Biaxial strain in the (001) plane and the product of resistivity and mean free path of Cu (fcc)

The question addressed here is at which biaxial strain in the (001) plane the product of resistivity and mean free path of Cu (fcc) comes to 6.850 ×10⁻¹⁶ Ω m² within 0.004 ×10⁻¹⁶ Ω m². Calculations with PBE in VASP provide the answer. Calculations are available only at the settings 0, +0.75, +1.5 and +2.25 %.

At +0.75 %, the initial run gives 6.789 ×10⁻¹⁶ Ω m². To learn which way to move from a value below the target, a second calculation is carried out at +2.25 %. It gives 6.849 ×10⁻¹⁶ Ω m². The target of 6.850 ×10⁻¹⁶ Ω m² is thereby met within the tolerance, and the search ends after two runs.